### Picking out one of the crystals of four elements by its maximum zone-centre phonon frequency without LO shift

Among 10 crystals of four elements, I looked for one with a maximum zone-centre phonon frequency without LO shift of 143 cm⁻¹ (within 20 cm⁻¹), calculating the candidates one after another with PET-OMat-S in UPET.

The candidates and their volumes per atom, as obtained in earlier calculations, are as follows:

| candidate | volume per atom (Å³) |
|---|---|
| Y3Sc4GaN8 (Pmmm) | 12.614 |
| Hf2NbCN2 (P3m1) | 11.705 |
| MnFe2Pd8Pt (Pmm2) | 14.828 |
| Pr2TiCdO6 (Fm-3m) | 13.591 |
| Ba2Li3LaO7 (Pmmm) | 14.277 |
| InAu2PdSn (P3m1) | 21.646 |
| Pd5PtSiGe2 (Pm) | 15.198 |
| TiWCS (P-6m2) | 12.675 |
| HfTi5W2C8 (C2/m) | 10.533 |
| RbTiCuN2 (P-4m2) | 16.973 |

In earlier results for crystals of four elements, those with a larger volume per atom have mostly had a lower maximum zone-centre phonon frequency without LO shift, and this guides the choice here.

Starting with Y3Sc4GaN8, the calculation gives 655 cm⁻¹. Being too high, this calls for a candidate with a volume per atom that is larger. InAu2PdSn, at 21.646 Å³, gives 151 cm⁻¹. This is the crystal we were looking for, so the search stops here.